Target: a band gap of 0.84 eV for GaIn3Se4 (P3m1), within 0.01 eV. Setting: strain along [11-20] under uniaxial stress. Method: r2SCAN+D3(BJ) in VASP. Calculations are available only at -2.4, -1.6, -0.8 and 0 %.

The search begins at 0 %, with a result of 0.78 eV. The search began at an end of the available settings. That result falls short of the target. The next candidate is -1.6 %, on the only side left. It yields 0.89 eV. A straight line through the last two runs reaches the target at about -0.87 %. The nearest available setting is -0.8 %. It gives 0.84 eV. The tolerance is met, and the search ends here.